Using GFN1-xTB in tblite, we will search for the biaxial strain in its plane at which the minimum direct gap of WSe2 (single layer) comes to 1.88 eV, allowing a deviation of 0.02 eV. You cannot pick any value you like here. Runs are possible at -1, 0, +1 and +2 %, and at no other settings.

Our first try is at 0 %, and it gives 2.04 eV. Too high so far. One run is not enough to tell the direction, so the next calculation is at -1 %, giving 2.21 eV. From the last two runs, a linear estimate puts the target at roughly +0.9 %. We take +1 %, the nearest available setting, and obtain 1.89 eV. That is within the tolerance of the target, so the search is finished.